Among 12 crystals that contain hafnium, a crystal with an effective electron mass of 1.9 mₑ within 0.1 mₑ is sought. The effective electron mass is obtained for one candidate after another from revPBE calculations in SIESTA. The calculations were performed on structures that had been relaxed beforehand with PBEsol. The table below lists the band gap of each candidate, as known from earlier calculations.

```
candidate	band gap (eV)
Hf2SN2 (P6_3/mmc)	0.9
Zr3HfO8 (Pmm2)	4.1
BaHfAl2O6 (I-42m)	3.5
HfTiSn2O6 (Amm2)	2.0
Ba2HfPbO6 (P4/mmm)	0.4
HfTiSiGeO8 (Pm)	1.8
Hf3Si3N8 (R3)	2.8
Zr2HfSi3O12 (P2)	4.8
ZrHf2Si3O12 (P1)	4.9
HfTi2SiO8 (Pm)	1.7
ZrHf3S8 (Pmm2)	0.7
Sr2HfTiO6 (Pmm2)	2.4
```

Among crystals that contain hafnium, a larger band gap has in earlier results mostly gone with a larger effective electron mass. The choice of candidates is guided accordingly.

1. Starting with HfTiSn2O6, the calculation yields an effective electron mass of 1.0 mₑ.
2. Since the result falls short of the target, the next candidate should have a larger band gap. This is Zr2HfSi3O12 (4.8 eV), which gives 1.6 mₑ.
3. With the result too low, a candidate with a larger band gap is selected, namely ZrHf2Si3O12 at 4.9 eV. It yields 1.8 mₑ.

The crystal sought has thus been found after three runs.